# Finding the share of Se replaced by S that gives HfSe2 (single layer) the wanted band gap

This search looks for the share of Se replaced by S that brings the band gap of HfSe2 (single layer) to 0.564 eV, within 0.020 eV, using TPSS in VASP 6.6.1. Structures were relaxed beforehand with PBEsol. We can run at 0, 25, 62.5, 87.5 and 100 %, nothing in between.

Run one is at 100 % and gives 1.259 eV. First run at an end of the range: too high. Remaining settings all lie on one side, and 62.5 % is next, with 0.749 eV. The step helped but fell short. Continuing to 25 % gives 0.606 eV. Not far enough yet. The next run, further along at 0 %, gives 0.556 eV. This is within the tolerance, so the search ends.

Table of these runs, chronological:

| share replaced (%) | band gap (eV) |
|---|---|
| 100 | 1.259 |
| 62.5 | 0.749 |
| 25 | 0.606 |
| 0 | 0.556 |